Candidate search for a given maximum zone-centre phonon frequency without LO shift among crystals that contain cadmium

14 crystals that contain cadmium are candidates. Goal: maximum zone-centre phonon frequency without LO shift 275.60 cm⁻¹ within 20.00 cm⁻¹. The maximum zone-centre phonon frequency without LO shift of each is computed in turn with PBEsol in Quantum ESPRESSO 7.5. The table below lists the mean nearest-neighbour distance of every candidate, taken from earlier calculations.

```
candidate          structure  mean nearest-neighbour distance (Å)
ZnCdSeS                  R3m                                 2.44
BaCdF4                  R-3m                                 2.39
MgZn2CdS4               P3m1                                 2.37
Cd3SnSe4              P4/mmm                                 2.80
CdGeN2                  P3m1                                 1.92
Cd4SeS3                 P3m1                                 2.54
Mg3CdO4                Pm-3m                                 2.20
AlCd2AgSe4             I-42m                                 2.49
Mg2CdN2                P-3m1                                 2.18
MgZnCdO3                Imm2                                 2.01
MgCd2Te3                Imm2                                 2.80
CaCdC2O6                 R-3                                 1.50
CsCdF3      cubic perovskite                                 2.42
CdPbSeS                  R3m                                 2.81
```

Among crystals that contain cadmium, a larger mean nearest-neighbour distance mostly goes with a lower maximum zone-centre phonon frequency without LO shift, according to earlier results. The search uses this.

First candidate: MgZnCdO3. Its maximum zone-centre phonon frequency without LO shift is 547.92 cm⁻¹.

A candidate with a larger mean nearest-neighbour distance should bring the value down. The next one is MgZn2CdS4, whose mean nearest-neighbour distance is 2.37 Å, and it gives 380.02 cm⁻¹.

Linear estimate: target at mean nearest-neighbour distance ≈ 2.59 Å. The closest remaining candidate, Cd4SeS3 at 2.54 Å, gives 291.49 cm⁻¹.

This crystal is the one sought. Search complete.